We want to find the biaxial strain in the (0001) plane at which MgZnSn2O6 (R3) has a volume per atom of 12.21 Å³, give or take 0.03 Å³. To get there we run PBE+D3 calculations in SIESTA. The list of possible settings is short: 0, +1.2, +2.4 and +3.6 %. Nothing outside that list can be run.

A first run at 0 % gives 11.86 Å³.

Here the physics tells us where to go: stretching a crystal usually gives it more volume. Our value is too low, so we step to +2.4 % and get 12.21 Å³.

This is close enough to 12.21 Å³, and we can stop after two runs.